For LiGaO2 (R-3m), the thickness of a film with (11-20) faces is sought at which the mean nearest-neighbour distance equals 1.89 Å to within 0.01 Å. The mean nearest-neighbour distance is calculated with PBEsol using Quantum ESPRESSO. No settings other than 4.4, 5.8, 7.3 and 8.7 Å could be computed in this series.

The initial run at 5.8 Å returned 1.91 Å. As the value is too high and the direction is not yet known, a second point was calculated at 7.3 Å. The result was 1.93 Å.

That step increased the distance to the target. The search was therefore continued on the other side, at 4.4 Å, giving 1.89 Å. The target is thus met within the tolerance, and the search concludes.